## Finding the pressure that gives CdHgTeSe (R3m) a target mean nearest-neighbour distance

We want to find the pressure that brings the mean nearest-neighbour distance of CdHgTeSe (R3m) to 2.689 Å, give or take 0.003 Å, using PBE in the unnamed plane-wave code. Runs can be done at 0, 1, 2 and 3 GPa, but not at any setting in between or beyond.

We start at 0 GPa and get 2.748 Å. Physics helps here: pressure usually brings the atoms closer together. As the current value is too high, we move to 1 GPa. The result is 2.727 Å.

A linear estimate from the last two runs points to about 2.8 GPa. We use 3 GPa, the nearest setting we can run, and obtain 2.690 Å. That is close enough to the target of 2.689 Å, so the search ends after three runs.